Here we search for a maximum zone-centre phonon frequency without LO shift of 861 cm⁻¹, within 20 cm⁻¹, among 9 crystals of space group P4/mmm. Candidates are calculated one at a time with PET-MAD-S 1.6 in UPET 0.3.1. We start from the volume per atom of each candidate, which earlier calculations provide. The values are collected below.

| candidate | volume per atom (Å³) |
|---|---|
| NbInPb2O6 | 13.85 |
| Lu6ZnSnC2 | 20.74 |
| Pb2SbI | 35.22 |
| Lu6ZnPbC2 | 20.91 |
| Mg3BN3 | 10.69 |
| RbMg2TlF6 | 13.43 |
| Lu6ZnGeC2 | 20.21 |
| Sc2BN3 | 10.36 |
| SrCaF4 | 14.84 |

Earlier results for crystals of space group P4/mmm show that those with a larger volume per atom mostly have a lower maximum zone-centre phonon frequency without LO shift. We use this to guide the choice.

1. The first candidate is SrCaF4, and its maximum zone-centre phonon frequency without LO shift comes out as 371 cm⁻¹.
2. The value is too low, so we choose Sc2BN3, which has a smaller volume per atom of 10.36 Å³. The calculation gives 857 cm⁻¹.

This is within the tolerance, so this crystal is the one we were looking for.